To see where the volume per atom of AlN (rock salt) comes to 8.391 Å³ within 0.009 Å³, I varied the pressure and calculated each case with MEAM in LAMMPS. Any run I do has to be at one of 0, 1.5, 3 and 6 GPa, as no other settings are possible.

The first calculation was at 0 GPa. It came out at 8.560 Å³. The last result was too high, and since pressure lowers the volume per atom, 3 GPa was the sensible next setting. That run gave 8.470 Å³. From a linear estimate based on the last two results, the target should lie near 5.6 GPa. I ran the closest available setting, 6 GPa, and got 8.386 Å³. That falls within the tolerance, so I did not need further runs. It took three runs in all.